**Number of layers as a route to a target band gap in CdCl2 (R-3m)**

The aim is to find the number of layers at which CdCl2 (R-3m) has a band gap of 3.38 eV, within 0.02 eV. Each run is an LDA calculation in Quantum ESPRESSO. The crystal structures were relaxed beforehand with r2SCAN+D3(BJ). Only 1, 2, 3 and 5 layers are possible as settings for the runs.

The first setting is 1 layer, and it gives 3.72 eV. An end setting was tried first, and the value it gave lies above the target. The remaining candidates are therefore all on one side. 3 layers is next and yields 3.38 eV. This result is close enough to the target, so no further run is needed.